## Which of the films that contain silicon has the wanted ionisation energy

This entry looks for an ionisation energy of 5.049 eV, to within 0.200 eV, among 8 films that contain silicon, calculating one candidate at a time with PBEsol+D3(BJ) in GPAW 26.7.0. No relaxation was part of these runs. The structures had already been relaxed with PBE. Earlier calculations already give the band gap of every candidate, listed below.

| candidate | crystal structure | film | band gap (eV) |
|---|---|---|---|
| MgSiO3(001) | C2/c | 5.0 Å | 3.14 |
| SnSiO4(010) | Cmmm | 13.0 Å | 1.36 |
| SiO2(0001) | P3_221 | 11.0 Å | 3.66 |
| Si2SO3(100) | – | 8 Å, S at the surface | 0.59 |
| SiPbC2(11-20) | R3m | 6.8 Å | 0.19 |
| SiGeO4(100) | Cmmm | 6.1 Å | 2.94 |
| ZnSiN2(11-20) | R3m | 6.1 Å | 1.41 |
| SiS2(110) | I-42d | 14.0 Å | 2.44 |

Within films that contain silicon, earlier results mostly pair a larger band gap with a higher ionisation energy. The selection follows this.

1. For SiO2(0001), the first candidate, the calculated ionisation energy is 8.390 eV.
2. With the value too high, SnSiO4(010) comes next for its smaller band gap of 1.36 eV, and it gives 7.332 eV.
3. The result lies above the target, so the search moves to a smaller band gap. SiPbC2(11-20), at 0.19 eV, gives 3.906 eV.
4. The two most recent results, joined by a straight line, point to a band gap of roughly 0.58 eV. Si2SO3(100), with 0.59 eV, is the nearest remaining candidate, and its calculation gave 4.357 eV.

The search ends here with no match after four runs. Going by the results so far and the rule that guided the search, the wanted crystal should have a band gap between 0.59 eV and 1.36 eV, but none of the untried candidates falls in that range. The closest result was for Si2SO3(100), at 4.357 eV.